For BiSbTe3 (single layer), we search for the share of Te replaced by Se that brings the lattice parameter a to 4.375 Å, within 0.009 Å. Each run uses PET-OMat-S in UPET. The available runs use 0, 16.7, 66.7, 83.3 and 100 %, and nothing lies in between.

The search begins at 83.3 %, which gives 4.191 Å. Too low, and with only one run we cannot yet choose a direction. At 66.7 %, the second run yields 4.234 Å.

From a straight line through the last two points, the target lies at about 12 %. The nearest setting, 16.7 %, gives 4.353 Å. A straight line through the last two runs reaches the target at about 7 %. The nearest available setting is 0 %, and it gives 4.396 Å. No available setting meets the target of 4.375 Å. The neighbouring settings 0 % and 16.7 % bracket it, yet both miss the tolerance. Of the two, 0 % comes closest at 4.396 Å, and a linear interpolation places the target near 8 %.